I looked for the share of Te replaced by Se that brings the Young's modulus of HgTe (zinc blende) to 47 GPa, within 1 GPa, using Stillinger-Weber in LAMMPS and trying one setting after another. The settings open to us are 0, 25, 50, 75 and 100 %, and no other values can be run.

The first run, at 0 %, gave 39 GPa. Because the run at the end of the range already gave too low a value, the remaining candidates all lay on one side of it. Of those, 25 % was next, and it gave 41 GPa. On a straight line through the previous two points the target falls at about 100 %. Taking the nearest setting, 100 %, gave 50 GPa. A linear estimate from the last two runs gives roughly 75 %, and since 75 % is the nearest available setting, I ran that and obtained 47 GPa. Since this lies within the tolerance, the search was complete after four runs.